## Finding the share of In replaced by Ga that sets the transverse speed of sound of In2AsP (Pmn2_1)

We wish to know the share of In replaced by Ga at which the transverse speed of sound of In2AsP (Pmn2_1) comes to 3.01 km/s, give or take 0.04 km/s. Calculations with r2SCAN, carried out in the unnamed code, will settle the question. The settings at which a run can be made are 0, 25, 50, 75 and 100 %, and none besides.

The first run, at 0 %, gives 2.46 km/s.

With the first run made at a limit of the range and its value too low, settings on only one side are left for consideration. 25 % is selected next. The result is 2.60 km/s.

A straight line through the last two runs reaches the target at about 98 %. The nearest available setting is 100 %, which gives 3.31 km/s.

A linear estimate from the last two runs puts the target at roughly 68 %. The nearest setting we can use is 75 %, and there the result is 3.03 km/s.

The value is now close enough to 3.01 km/s, and no further runs are needed.